The search covers 8 crystals that contain cadmium and seeks a minimum direct gap of 3.788 eV, within 0.100 eV. The minimum direct gap of each candidate is calculated separately with LDA in Quantum ESPRESSO. The geometries had been optimized with PBE prior to the calculations reported here. The table below lists each candidate together with its mean atomic mass, which is known beforehand.

\begin{tabular}{lrr}
\hline
candidate & structure & mean atomic mass (u) \\
\hline
CdTe & zinc blende & 120 \\
In2CdO4 & spinel & 58 \\
MgZnCdS3 & P3m1 & 50 \\
CdSnSe2 & P3m1 & 97 \\
K2CdSe2O6 & R-3m & 40 \\
Li6CdCl8 & Fm-3m & 29 \\
Zn2Cd2Te3Se & R3m & 102 \\
ZnCdTe2 & P3m1 & 108 \\
\hline
\end{tabular}

Within crystals that contain cadmium, earlier results link a higher mean atomic mass to a smaller value of minimum direct gap in most cases. The candidates are chosen accordingly. The search starts with In2CdO4, whose minimum direct gap comes out as 0.804 eV. To raise the value, the next candidate is Li6CdCl8, with a lower mean atomic mass of 29 u. Its result is 3.836 eV. With this result the search for a crystal matching 3.788 eV is complete.